Change in volume per atom of Si2GeSnO8 (P3) as a function of pressure

At which pressure does the change in volume per atom of Si2GeSnO8 (P3) come to -12.8 %, within 0.4 %? I used MACE-MPA-0+D3(BJ) calculations in MACE 0.3.16 to find out. My runs can be set up at 2, 4, 6 and 8 GPa and nowhere else.

The first run, at 8 GPa, gives -13.7 %. At the extreme setting used first, the result was too low. I therefore turned to the remaining side and ran 6 GPa, which gives -11.5 %. No available setting meets the target. The results for the neighbouring settings 6 GPa and 8 GPa enclose -12.8 %, yet both fall outside the tolerance. I list 8 GPa as the closest, with -13.7 %, and linear interpolation between the two gives about 7.2 GPa.